Finding the strain along [001] under uniaxial stress that gives SnO2 (I4/m) the wanted volume per atom

For SnO2 (I4/m), we search for the strain along [001] under uniaxial stress that gives a volume per atom of 15.11 Å³, with a tolerance of 0.01 Å³. The calculations use rigid-ion Morse in LAMMPS. Calculations are limited to this set: -1.6, -0.8, 0, +0.8 and +1.6 %.

Our starting point is 0 %, with a result of 15.05 Å³. It helps to remember that stretching a crystal usually gives it more volume. Our value is too low, so +0.8 % is the next setting on the right side, and it gives 15.11 Å³. This value is close enough to the target, and we stop after two runs.